### On the biaxial strain in its plane required for a chosen film height in Sn4Te3SeS4 (single layer)

For Sn4Te3SeS4 (single layer), the film height is to be brought to 3.12 Å, within 0.02 Å, by varying the biaxial strain in its plane. Calculations with CHGNet 0.3.0 in the chgnet package supply the values. No setting other than 0, +1, +2 and +4 % is available for a run.

Starting at 0 %, the calculation returns 3.29 Å. A value too high at the extreme setting leaves settings on one side only. Of these, +2 % comes next. Its result is 3.17 Å. The direction was right and the step too short. At +4 %, further on, the value is 3.05 Å. The target of 3.12 Å falls between the results of the neighbouring settings +2 % and +4 %. Both results lie outside the tolerance, so no setting is found. Of the two, +2 % comes closest, with 3.17 Å. Interpolating linearly gives about +2.8 %.